**Search among films with (0001) faces for a target work function**

The aim was to find, among 14 films with (0001) faces, one whose work function is 4.556 eV to within 0.050 eV. I used PBEsol in VASP and calculated one candidate at a time. The table below lists the mean nearest-neighbour distance of each candidate, taken from earlier calculations.

| candidate | crystal structure | film | mean nearest-neighbour distance (Å) |
|---|---|---|---|
| Fe3Sn(0001) | P6_3/mmc | 6.4 Å | 2.485 |
| LiAu(0001) | – | 10 Å, Au at the surface | 2.584 |
| Ag3Au(0001) | – | 9 Å, Ag at the surface | 2.857 |
| Al3Cu2(0001) | P-3m1 | 15.0 Å | 2.476 |
| Rh(0001) | hcp | 6.5 Å | 2.642 |
| CoNiPt(0001) | – | 12 Å, Pt at the surface | 2.432 |
| Ru3Mo(0001) | P6_3/mmc | 8.6 Å | 2.545 |
| Mg(0001) | hcp | 15.5 Å | 3.167 |
| In(0001) | P6_3/mmc | 19.0 Å | 3.263 |
| Mn3Sn(0001) | P6_3/mmc | 8.5 Å | 2.516 |
| Zr3Hf(0001) | P6_3/mmc | 10.2 Å | 3.007 |
| Ru(0001) | hcp | 4.2 Å | 2.512 |
| TiNi3(0001) | P6_3/mmc | 10.3 Å | 2.450 |
| Al2In(0001) | – | 8 Å, Al at the surface | 3.044 |

I relied on a trend seen in earlier results for films with (0001) faces: where the mean nearest-neighbour distance is larger, the work function mostly falls.

1. A first run for Fe3Sn(0001) gives 4.670 eV.
2. The result lies above the target, so the next candidate was Ru3Mo(0001), with a larger mean nearest-neighbour distance of 2.545 Å. Its result is 4.802 eV.
3. The rule of thumb failed for Ru3Mo(0001), whose result moved away from the target. The mean nearest-neighbour distance is not the only factor, so I went on with the search. Since the result is too high, the next candidate has a larger mean nearest-neighbour distance. I chose LiAu(0001) (2.584 Å), which gives 4.570 eV.

I therefore take this crystal as the answer to the search, after three runs in total.